Matching a desired band gap within a set of crystals of space group R-3c that contain oxygen

The task is to pick, from 8 crystals of space group R-3c that contain oxygen, a crystal with a band gap of 0.93 eV within 0.20 eV. We calculate the band gap with PBEsol+D3 in SIESTA, one candidate at a time. For each candidate the mean nearest-neighbour distance is already known from earlier calculations. These values are collected below.

| candidate | mean nearest-neighbour distance (Å) |
|---|---|
| BaCO3 | 1.57 |
| In2O3 | 2.14 |
| MgCO3 | 1.46 |
| KBiO3 | 2.24 |
| SrCO3 | 1.54 |
| CaCO3 | 1.51 |
| CdCO3 | 1.50 |
| LiBiO3 | 1.94 |

The choice is guided by a trend seen in earlier results for crystals of space group R-3c that contain oxygen: a larger mean nearest-neighbour distance mostly comes with a smaller band gap.

A first calculation for MgCO3 yields a band gap of 4.93 eV.

The value lies above the target, so the next candidate should have a larger mean nearest-neighbour distance. We choose In2O3 (2.14 Å) and obtain 0.95 eV.

The result agrees with 0.93 eV within the tolerance, so this is the crystal that was sought.